The question here is which of 13 crystals that contain tungsten has a density of states near the Fermi level of 0.702 states/eV per atom, to within 0.020 states/eV per atom. I calculated the density of states near the Fermi level of the candidates one after another with PBE, using CP2K.

The following table gives the previously calculated volume per atom for each candidate.

```
candidate	structure	volume per atom (Å³)
V2WCN2	P3m1	9.33
Nb2V2WMo	C2/m	16.43
TaAgW3	Cm	16.65
VW3CN3	Cm	11.12
NbWC2	Pmm2	11.06
WSiC2	R3m	11.68
WMo	Imma	15.99
NbW4C5	P-6m2	10.63
WMo2	P-3m1	15.98
TiWN2	P-6m2	9.88
NbW2CN2	P3m1	10.63
TaNbWMoN4	Pmm2	10.60
TaNbW2	Pmmm	16.88
```

The choice of candidates was guided by earlier results for crystals that contain tungsten, in which a larger volume per atom was mostly accompanied by a higher density of states near the Fermi level.

The first candidate was WSiC2, for which I obtained a density of states near the Fermi level of 0.404 states/eV per atom.

Since the result is below the target, the next candidate was TaNbW2, with a larger volume per atom of 16.88 Å³. This gave 0.706 states/eV per atom.

I find that TaNbW2 satisfies the target with 0.706 states/eV per atom, reached after two runs in total.